Minimum direct gap of AlSb (zinc blende) as a function of biaxial strain in the (001) plane

Calculations with PBE+D3 in CP2K were used to find the biaxial strain in the (001) plane giving AlSb (zinc blende) a minimum direct gap of 1.236 eV, within 0.020 eV. Only the settings -1.5, 0, +1.5 and +3 % were available for the runs.

The first run, at +3 %, gave 1.015 eV. After the first run at an extreme setting gave a value that was too low, the search was limited to settings on one side. The result for 0 % was 1.443 eV. A straight line through the last two runs reached the target at about +1.5 %. The nearest setting available, +1.5 %, gave 1.228 eV. The value lay within the tolerance, which ended the search.